# Searching crystals that contain silicon for a given density

I wanted one of 13 crystals that contain silicon with a density of 2.390 g/cm³, within 0.200 g/cm³. The candidates were calculated one by one with r2SCAN in VASP.

The mean atomic mass is already known for every candidate:

| candidate | mean atomic mass (u) |
|---|---|
| V2Si2O7 (Fd-3m) | 25 |
| CaLaAuSi3 (Amm2) | 77 |
| Ni2AuPtSi2 (P3m1) | 94 |
| Co2NiRuSi8 (Cmmm) | 42 |
| Pd2Si (P6_3/mmc) | 80 |
| Ru3SiGe4 (P3m1) | 78 |
| ZrSi4C5 (R3m) | 26 |
| CuSiPS (R3m) | 39 |
| Zr3WSi5Ge3 (P2) | 68 |
| Mg6Si2SO (C2/m) | 25 |
| BaPtSi (P2_13) | 120 |
| ZrSi5Ge6 (Cm) | 56 |
| Si3Ge3N8 (Cc) | 30 |

What helps here is that, in earlier results for crystals that contain silicon, a higher mean atomic mass has mostly come with a higher density. So the mean atomic mass can guide which one to check.

Ru3SiGe4 comes first, at 7.303 g/cm³. Since the result is above the target, I picked a crystal with a lower mean atomic mass, Mg6Si2SO with 25 u, and got 2.338 g/cm³. This crystal fits 2.390 g/cm³, which means the search is over after two runs.